### Finding the strain along [001] under uniaxial stress that gives Hf3TiN2 (Amm2) the volume per atom I want

To find the strain along [001] under uniaxial stress at which Hf3TiN2 (Amm2) has a volume per atom of 14.950 Å³ (within 0.020 Å³), I ran a series of PET-OMat-S calculations with UPET. Keep in mind that the available settings are limited to -1.2, 0, +1.2 and +2.4 %.

A first calculation at 0 % comes out at 14.739 Å³. At this point the result is too low. We know that stretching a crystal usually gives it more volume, so the search moves to +1.2 %, and that run gives 14.847 Å³. A linear estimate from the last two results points to roughly +2.3 %. Running at +2.4 %, the nearest setting to that, gives 14.938 Å³. That meets the target within the tolerance, so we can stop here.